Among 12 crystals of space group P-4m2, one with a mean nearest-neighbour distance of 2.06 Å (tolerance 0.03 Å) is sought. Candidates are calculated one after the other with optB88-vdW in SIESTA 5.4.2. Known values of the mean atomic mass for the candidates are collected in this table.

```
candidate	mean atomic mass (u)
MgZnS2	38.5
HfTiO4	48.4
GaInSb2	107.0
Ga2AsP	61.3
GaInAs2	83.6
Ga2PN	46.1
CoCuSe2	70.1
SiGe2Sn	73.0
GaInP2	61.6
NbAlO4	30.6
In2AsP	83.9
ZnCdO2	52.4
```

Among crystals of space group P-4m2, a higher mean atomic mass has mostly gone together with a larger mean nearest-neighbour distance in earlier results. The search uses this as a guide.

1. A first calculation, for GaInSb2, yields 2.76 Å.
2. The result lies above the target. We therefore move to a lower mean atomic mass and calculate ZnCdO2 (52.4 u), which yields 2.06 Å.

This crystal therefore meets the requirement, which completes the search.